This section searches for the share of W replaced by Nb that brings the density of W2SeS3 (P3m1) to 5.2 g/cm³, to within 0.2 g/cm³, using PBE+D3(BJ) calculations in the unnamed plane-wave code. For this question the available settings are 0, 25, 50, 75 and 100 %. No other values can be computed.

The first run, at 0 %, gives 8.3 g/cm³. The search began at the edge of the available settings, where the result came out too high. This leaves one direction open, and the run with 25 % gives 7.5 g/cm³.

Drawing a straight line through the two latest points puts the target at roughly 97 %. At 100 %, the nearest available setting, the result is 5.1 g/cm³. The result lies within the tolerance, and the search stops here.